Locating a specified formation energy among crystals that contain sodium

This memo records a search among 11 crystals that contain sodium for a formation energy of −1.49 eV/atom within 0.06 eV/atom, calculating one candidate at a time with MACE-MPA-0 in MACE. Candidate volumes per atom from earlier calculations are tabulated below.

| candidate | volume per atom (Å³) |
|---|---|
| Na3CuCl4 (P-43m) | 27.8 |
| NaLaTi2S6 (Amm2) | 21.7 |
| NaTa2AgO6 (R3) | 12.4 |
| NaAgBrCl (R3m) | 24.8 |
| Na4BiSb3Se8 (R-3m) | 26.7 |
| Na2BrCl (P4/mmm) | 23.6 |
| NaBiO2 (C2/c) | 16.0 |
| Na2LiTlTe3 (P4/mmm) | 35.0 |
| CsNa3 (P4/mmm) | 53.1 |
| NaNb2BiO6 (P4mm) | 13.5 |
| NaAlGaAgO4 (P-3m1) | 12.1 |

Among crystals that contain sodium, volume per atom and formation energy mostly rise together in earlier results: a larger volume per atom goes with a higher formation energy. The search uses this.

1. The search starts with NaAgBrCl, which gives −1.14 eV/atom.
2. Since the value exceeds the target, NaLaTi2S6 is chosen next for its smaller volume per atom of 21.7 Å³. Result: −1.38 eV/atom.
3. To bring the value down, a crystal with a smaller volume per atom is taken: NaBiO2, at 16.0 Å³. Its result is −1.52 eV/atom.

This is the crystal sought, and the search ends.